For Zr2TiPtSi4 (Pm), runs with r2SCAN in GPAW 26.7.0 search for the biaxial strain in the (001) plane that brings the mean nearest-neighbour distance to 2.5145 Å, within 0.0020 Å. Sampling is restricted to -1, 0, +1 and +2 %, with nothing in between.

A first calculation at 0 % returns 2.5111 Å.

The value so far is too low. Since stretching a crystal usually moves its atoms apart, the next run moves to +2 %, which gives 2.5266 Å.

Results at 0 % and +2 % lie on either side of the target. At +1 %, between them, the value is 2.5201 Å.

Between 0 % and +1 % lies the target, 2.5145 Å, but neither of these neighbouring settings comes within the tolerance. 0 % gives the closest result, 2.5111 Å. Interpolating linearly between the two results gives an estimate of about +0.4 %.